Among 14 crystals that contain sulfur, we searched for one with a Debye temperature of 206.46 K, within 7.00 K, calculating the Debye temperature with PET-OMat-S in UPET for one candidate at a time.

The mean atomic mass, already known for every candidate, is listed in the following table.

| candidate | mean atomic mass (u) |
|---|---|
| Al4TeSeS2 (Pm) | 47.33 |
| Na2AlGaS4 (I-4) | 33.87 |
| Mg4CdSe4S (Imm2) | 55.76 |
| MnCrSeS (P3m1) | 54.49 |
| Mg6Te4SeS (Cm) | 63.94 |
| Cu6TeSCl2 (C2) | 61.18 |
| Hg4TeSeS2 (Amm2) | 134.13 |
| Mg5ZnSe5S (Pm) | 51.15 |
| Ni2SeS (P-3m1) | 57.10 |
| PdSnTe2S2 (P2/m) | 90.74 |
| Na3CaYS4 (P-43m) | 36.24 |
| LiCrSeS (Cm) | 42.49 |
| Cd2Hg2SeS3 (P3m1) | 100.14 |
| Na3SbSe3S (R3m) | 57.46 |

Candidates were chosen according to earlier findings for crystals that contain sulfur, in which a higher mean atomic mass mostly accompanied a lower Debye temperature.

The calculation for Na3SbSe3S, the first candidate, yielded 155.57 K. The value lay below the target, and the search moved to a lower mean atomic mass. The candidate Na3CaYS4, with a mean atomic mass of 36.24 u, gave 282.03 K. The last two results, joined by a straight line, pointed to a mean atomic mass of about 48.92 u. Among those left, Al4TeSeS2 was closest at 47.33 u, and it gave 251.84 K. The value lay above the target, and the search moved to a higher mean atomic mass. The candidate Ni2SeS, with a mean atomic mass of 57.10 u, gave 209.76 K. This crystal was therefore identified as the one sought, and the search ended after four runs.